Among 15 crystals of two elements, we look for one whose band gap equals 1.3 eV, within 0.2 eV, calculating one candidate after another with HSE12s in VASP. Before these calculations, we relax all crystal structures with HSE06. We already know the mean atomic mass of each candidate. The values follow.

| candidate | structure | mean atomic mass (u) |
|---|---|---|
| SnO2 | Pa-3 | 50 |
| Mg2C | antifluorite | 20 |
| CdSe | zinc blende | 96 |
| SnO2 | Fd-3m | 50 |
| MnS | wurtzite | 43 |
| Li2O | Pnma | 10 |
| SnO2 | P6_3/mmc | 50 |
| SnO2 | rutile | 50 |
| SnS | Cmcm | 75 |
| MgTe | NiAs type | 76 |
| MgS | wurtzite | 28 |
| SiO2 | P6_3/mmc | 20 |
| ZnTe | wurtzite | 96 |
| SnO2 | fluorite | 50 |
| CaS | P6_3/mmc | 36 |

The choice follows a trend in earlier results for crystals of two elements: where the mean atomic mass is higher, the band gap is mostly smaller.

The first candidate is SnO2 (Fd-3m), with a band gap of 4.0 eV.

Since the value is too high, the next choice is MgTe, with a higher mean atomic mass of 76 u. The calculation returns 1.4 eV.

This crystal matches the target of 1.3 eV, so no further candidate is needed.